# Searching crystals of space group P4/nmm that contain silicon for a target elastic constant C11

The target is an elastic constant C11 of 371.52 GPa, within 10.00 GPa. There are 11 crystals of space group P4/nmm that contain silicon to choose from. Candidates are calculated one by one, using PET-MAD-S 1.6 in UPET 0.3.1. We start from known values. Earlier calculations give the formation energy of all candidates, listed here.

```
candidate  formation energy (eV/atom)
SrSiN2                        -1.1141
NaSiSn                         0.1159
NaCdSi                         0.1051
NbSiC                         -0.1575
WSiGe                         -0.0787
WSiAs                         -0.0753
ThCu2Si2                      -0.5375
RuSiGe                        -0.2613
CaCd3Si                       -0.1316
WMoSi4                        -0.3903
MoSiAs                        -0.3020
```

Among crystals of space group P4/nmm that contain silicon, a higher formation energy mostly goes with a lower elastic constant C11. Earlier results show this. We use it to pick the next candidate. Start with NbSiC. The calculation gives 314.49 GPa. Too low. The next candidate needs a lower formation energy. That is WMoSi4, at -0.3903 eV/atom. Its result is 372.79 GPa. The search ends here. This crystal is the one sought.